What thickness of a film with (10-10) faces puts the ionisation energy of BN (wurtzite) at 6.551 eV? Within 0.040 eV is good enough. We try settings one by one with HSE06@PBE in GPAW. One thing to know: the crystal structures came from an earlier relaxation with PBEsol. We can't pick any setting we like. We can run at 6.6, 8.8, 11 and 13.2 Å, and only there.

First run: 8.8 Å. Result: 7.209 eV. We're above the target. Which way to move? One run can't say. So we try 11 Å, and get 7.290 eV.

That step went the wrong way. So we go to the other side, to 6.6 Å. That gives 6.526 eV. So the answer is 6.6 Å, with 6.526 eV. We needed three runs to get there.